# Mean nearest-neighbour distance of TiVSi4 (F222) as a function of biaxial strain in the (100) plane

At which biaxial strain in the (100) plane does the mean nearest-neighbour distance of TiVSi4 (F222) reach 2.47 Å, within 0.01 Å? r2SCAN calculations in VASP are used to find out. Calculations are available only at -2, -1, 0, +1 and +2 %.

A first calculation at 0 % returns 2.49 Å. The current value is too high. It is known that stretching a crystal usually moves its atoms apart. Accordingly, -1 % comes next and yields 2.47 Å. This meets the target within the tolerance, which ends the search.